We want to find the share of Si replaced by Ge at which PtSi (Pnma) has a mean nearest-neighbour distance of 2.4281 Å, to within 0.0030 Å, using PBEsol calculations in the unnamed code. Calculations are available only at the following settings: 0, 25, 50, 75 and 100 %.

At 50 %, the first run gives 2.4352 Å. The value is above the target, but a single run does not show the direction, so we try 75 % next and obtain 2.4640 Å. Since that step took us further from the target, we turn round and try 25 %. It yields 2.4287 Å. Since this agrees with 2.4281 Å within the tolerance, the search is complete after three runs.